At which shear strain between [110] and [001] does the band gap of SiC (zinc blende) reach 1.282 eV, within 0.006 eV? We answer this with LDA calculations in Quantum ESPRESSO. We used structures previously relaxed at the r2SCAN level. Runs can be performed at 0, +0.75, +1.5 and +2.25 %, but not at any intermediate setting.

The first calculation, at 0 %, yields 1.317 eV. Starting from an extreme setting, the first result came out too high. This leaves the settings on one side only, and the next run, with +0.75 %, yields 1.281 eV.

The result falls within the tolerance, and no further runs are needed. An interpolation between runs places exactly 1.282 eV near +0.729 %.